The biaxial strain in the (11-20) plane needed for a chosen density in SiO2 (P6_422)

For SiO2 (P6_422), which biaxial strain in the (11-20) plane brings the density to 2.491 g/cm³, within 0.004 g/cm³? We calculate it with SevenNet-l3i5+D3(BJ), using SevenNet 0.13.0. Any run has to use one of -3.6, -2.4, -1.2 and 0 %. Settings in between are not available.

The first run, at 0 %, gives 2.402 g/cm³. We are too low at the moment. We know that stretching a crystal usually lowers its density. That points to -2.4 %, which gives 2.459 g/cm³. Drawing a line through the last two points puts the target near -3.7 %. We take -3.6 %, the closest option, and get 2.489 g/cm³. That lands within the tolerance around the target 2.491 g/cm³, and we stop.